**A screen of crystals that contain iron for a desired net spin moment per atom**

The aim is to identify, among 15 crystals that contain iron, one with a net spin moment per atom of 0.599 μB within 0.070 μB, and to this end the candidates are calculated one at a time with PBE in SIESTA 5.4.2. Before these calculations were carried out, the crystal structures had been relaxed with a different method, PBEsol. The density of states near the Fermi level of each candidate, known from earlier calculations, is listed in the following table.

\begin{tabular}{lrr}
\hline
candidate & structure & DOS within 0.2 eV of the Fermi level (states/eV per atom) \\
\hline
FePd3 & Cu3Au type & 0.76 \\
LaYFe2O6 & I-42m & 0.55 \\
MnFe2 & Fmmm & 1.09 \\
FeNiIr2 & P-6m2 & 1.07 \\
AlFe3 & Fm-3m & 0.82 \\
Fe3Sn & P6\_3/mmc & 0.60 \\
FePtB2 & Imma & 0.50 \\
FeCo4 & C2/m & 0.95 \\
Fe2Ni3Pt3 & P4mm & 0.84 \\
Mn2FeNi5 & Pmmm & 0.99 \\
Fe3CoNiPd & Amm2 & 0.82 \\
Fe2CoNi & P4/mmm & 1.15 \\
MnFeCo & Fmm2 & 1.41 \\
Fe6PdPt & P4/mmm & 1.03 \\
Fe2Co3Ni3 & Fmmm & 0.81 \\
\hline
\end{tabular}

Among crystals that contain iron, a higher density of states near the Fermi level has mostly gone together with a larger net spin moment per atom in earlier results, which provides a guide for the search.

The first candidate is AlFe3, and its net spin moment per atom is calculated to be 1.493 μB. With the value too high, the next choice is FePtB2, which has a lower density of states near the Fermi level of 0.50 states/eV per atom and gives 0.194 μB. A straight line through the last two results puts the target at a density of states near the Fermi level of about 0.60 states/eV per atom. Among the remaining candidates, Fe3Sn comes nearest, with 0.60 states/eV per atom, and it gives 1.713 μB. The last two results, joined by a straight line, point to a density of states near the Fermi level of about 0.53 states/eV per atom. The search therefore continues with LaYFe2O6, whose density of states near the Fermi level of 0.55 states/eV per atom is the closest among those left, and obtains 0.606 μB. This crystal is therefore the one that was sought, and the search ends here.